# Matching a wanted density among crystals that contain niobium

Which of 11 crystals that contain niobium has a density of 6.59 g/cm³, within 0.20 g/cm³? We calculate the density for one candidate at a time, with PBEsol in VASP.

The table below gives the mean atomic mass of each candidate, which is known in advance.

```json
[
  {"candidate": "Sc3NbN4", "structure": "Pm-3m", "mean atomic mass (u)": 35},
  {"candidate": "NbAlPb2O6", "structure": "Pmm2", "mean atomic mass (u)": 63},
  {"candidate": "Nb3Co7W3", "structure": "R3m", "mean atomic mass (u)": 96},
  {"candidate": "Nb2Cr3WN6", "structure": "Cmmm", "mean atomic mass (u)": 51},
  {"candidate": "Nb2CN", "structure": "P4/mmm", "mean atomic mass (u)": 53},
  {"candidate": "NbCrRu4N6", "structure": "P-3m1", "mean atomic mass (u)": 53},
  {"candidate": "LiNbO3", "structure": "Pna2_1", "mean atomic mass (u)": 30},
  {"candidate": "ZrNbO4", "structure": "P4/mmm", "mean atomic mass (u)": 41},
  {"candidate": "ZrNb2Pb3O9", "structure": "Cmmm", "mean atomic mass (u)": 70},
  {"candidate": "ScNbO4", "structure": "I4_1/a", "mean atomic mass (u)": 34},
  {"candidate": "TaNbMo4", "structure": "F-43m", "mean atomic mass (u)": 110}
]
```

Earlier results for crystals that contain niobium show a pattern. Those with a higher mean atomic mass mostly have a higher density. This guides the choice of the next candidate.

The first candidate is NbAlPb2O6. Its density comes out at 8.61 g/cm³. That is too high. So the next crystal should have a lower mean atomic mass. We pick ZrNbO4, with 41 u. It gives 6.57 g/cm³. This crystal is the one that was sought, and the search stops.